## Looking among single layers that contain sulfur for one with the wanted in-plane Young's modulus

The task is to pick out, from 13 single layers that contain sulfur, a crystal whose in-plane Young's modulus is 48 N/m within 3 N/m. Each candidate is calculated in turn with MACE-MPA-0, using MACE.

Here is the mean nearest-neighbour distance of each candidate, as known from earlier calculations:

| candidate | mean nearest-neighbour distance (Å) |
|---|---|
| VSeS | 2.4061 |
| Nb2SeS3 | 2.5085 |
| Al2Ga2TeSeS2 | 2.4374 |
| TiGeSe2S2 | 2.4751 |
| GeSnS4 | 2.4702 |
| ZnIn2S4 | 2.4432 |
| Mo2SeS3 | 2.4415 |
| ZrSnS4 | 2.5872 |
| GaS | 2.3629 |
| SnS2 | 2.5979 |
| Al2TeS | 2.5080 |
| NbSeS | 2.5308 |
| Re2SeS3 | 2.4068 |

For single layers that contain sulfur, earlier results suggest that the mean nearest-neighbour distance and the in-plane Young's modulus mostly move in opposite directions: a larger mean nearest-neighbour distance tends to mean a lower in-plane Young's modulus. I chose the candidates with this in mind.

The first calculation, for VSeS, gave 86 N/m. Since the result is above the target, I moved to a larger mean nearest-neighbour distance and took Al2TeS (2.5080 Å), which gave 48 N/m. That matches the target of 48 N/m within the tolerance, so this is the crystal I was looking for. It took two runs to find it.